## Crystals of space group Pm: screening by transverse speed of sound

This entry searches 11 crystals of space group Pm for a transverse speed of sound of 1.80 km/s within 0.08 km/s. Each candidate is calculated in turn with PET-OMat-S in UPET. Candidates listed with their known mean atomic mass:

| candidate | mean atomic mass (u) |
|---|---|
| FeCoNi8PdPt | 74 |
| GaIn3As2N2 | 74 |
| Al2Ga2Sb2AsP | 68 |
| ScAlGa4In2As8 | 74 |
| Nb3Ir3Si2GeSn | 110 |
| HfTiMo2Si4 | 66 |
| IrRu3Si4 | 76 |
| Zn3Pd3GeSn | 88 |
| ZrNiPt2Si4 | 82 |
| Cs7K5In2As6 | 90 |
| Ni3Ag3Mo2 | 86 |

The candidates are crystals of space group Pm. Earlier results for crystals of space group Pm indicate that a higher mean atomic mass mostly comes with a lower transverse speed of sound, and this guides which candidate is tried. ScAlGa4In2As8 comes first and gives 2.31 km/s. This is too high, so a crystal with a higher mean atomic mass is next: ZrNiPt2Si4, with 82 u. It gives 1.93 km/s. A straight line through the last two results puts the target at a mean atomic mass of about 85 u. Ni3Ag3Mo2 comes nearest among those left (86 u) and gives 1.85 km/s. This matches the target of 1.80 km/s within the tolerance, so the crystal is the one looked for.